## Adjusting the pressure to reach a set volume per atom in Si2GeN4 (R3m)

The aim was to find the pressure for which Si2GeN4 (R3m) has a volume per atom of 8.555 Å³, to a tolerance of 0.020 Å³. Calculations were carried out with r2SCAN in VASP. Runs are available at 0, 4, 8 and 16 GPa and at no other settings.

At 0 GPa, the initial run gave a value of 8.790 Å³. The value obtained so far was too high. Since pressure lowers the volume per atom, the next run used 8 GPa, which gave 8.567 Å³. With this value inside the tolerance, the search was concluded.